# Selecting from crystals that contain tantalum by mean nearest-neighbour distance

Calculations with PET-MAD-S 1.6 in UPET 0.3.1 are used to search 15 crystals that contain tantalum. The target is a mean nearest-neighbour distance of 2.599 Å, with a tolerance of 0.040 Å. One candidate is calculated at a time.

We already know the mean atomic mass of all candidates. It is listed below.

```
candidate    structure  mean atomic mass (u)
Ta2SnPbS4        P-6m2                 102.0
TaVO5             Cmcm                  44.6
TaVSnC            Pmm2                  90.7
TaNbN             P31m                  96.0
HfTaMoC3          C2/m                  81.9
TaNbP2           P-6m2                  84.0
TaVO5           P2_1/m                  44.6
Ta2GeSn           P3m1                 138.3
TaIrSi            Pnma                 133.8
TaAlGe2O6        Fm-3m                  44.9
Ti3TaZn2Si2       C2/m                  63.9
ZrTaV4           F-43m                  79.3
TaNbN2              Cm                  75.5
HfTa2Si6          C222                  78.8
TaRe2           I4/mmm                 184.5
```

The choice is guided by a trend. For crystals that contain tantalum, those with a higher mean atomic mass mostly show a larger mean nearest-neighbour distance.

The starting candidate is ZrTaV4. The value obtained is 2.700 Å. The value is too high. A lower mean atomic mass is called for, so TaNbN2 comes next (75.5 u). The result is 2.158 Å. This is too low. The next candidate should have a higher mean atomic mass. We take HfTa2Si6, with a mean atomic mass of 78.8 u. It gives 2.570 Å. With this result the target is met. The search ends here.